Finding the share of Mg replaced by Ba that gives MgO (rock salt) the wanted longitudinal speed of sound

We look for the share of Mg replaced by Ba that gives MgO (rock salt) a longitudinal speed of sound of 6.894 km/s, within 0.300 km/s. Each run is a PBEsol calculation in VASP. Pick the setting from this list: 0, 25, 50, 75 and 100 %. Other values cannot be run.

The search starts at 50 %, with a result of 5.699 km/s.

The value is too low. We do not yet know the direction. A second run at 0 % gives 9.612 km/s.

From the last two runs, a straight line points to about 35 %. We use 25 %, the nearest available setting. The result is 6.763 km/s.

The result is within the tolerance. The search is done.